The mean nearest-neighbour distance of Ba2CaWS6 (I4/m) is to be brought to 2.5528 Å, with a tolerance of 0.0004 Å, by varying the biaxial strain in the (100) plane. All values are obtained from CHGNet 0.3.0+D3(BJ) calculations in the chgnet package. It is assumed that runs are possible at 0, +1, +2 and +3 % and at no other settings.

The first run, at 0 %, gives 2.5511 Å.

It is known that stretching a crystal usually moves its atoms apart. With the current value too low, the setting is therefore moved to +2 %, and 2.5562 Å is obtained.

A straight line through the last two runs reaches the target at about +0.7 %. The nearest available setting is +1 %, which gives 2.5526 Å.

The target of 2.5528 Å is thus met within the tolerance, and the search is complete after three runs.

All runs described above are listed below in the order in which they were carried out.

| strain (%) | mean nearest-neighbour distance (Å) |
|---|---|
| 0 | 2.5511 |
| 2 | 2.5562 |
| 1 | 2.5526 |